**Search for a specified maximum zone-centre phonon frequency without LO shift in crystals that contain phosphorus**

Which of 9 crystals that contain phosphorus has a maximum zone-centre phonon frequency without LO shift of 343.1 cm⁻¹, within 30.0 cm⁻¹? We answer this by calculating the maximum zone-centre phonon frequency without LO shift of one candidate after another with PBE+D3(BJ) in VASP 6.6.1. For each candidate, the mean atomic mass is available in advance, as listed below.

| candidate | structure | mean atomic mass (u) |
|---|---|---|
| HgPBr | Cm | 104 |
| AsPS3 | C2/m | 40 |
| AsPTe2Se | R3m | 88 |
| CuBiPCl | P3m1 | 85 |
| AlB3PN3 | P3m1 | 17 |
| ZrPI | P3m1 | 83 |
| Cd2PI | R3m | 96 |
| As4P3Cl3 | Pc | 50 |
| AlB3P2N2 | Pmm2 | 19 |

Earlier results for crystals that contain phosphorus link a higher mean atomic mass to a lower maximum zone-centre phonon frequency without LO shift in most cases, and the candidates are chosen accordingly.

1. For AsPTe2Se, the first candidate, the maximum zone-centre phonon frequency without LO shift comes out as 292.5 cm⁻¹.
2. To raise the result, we select ZrPI, with a lower mean atomic mass of 83 u. Its value is 319.6 cm⁻¹.

It is the crystal that was looked for, and the search ends here.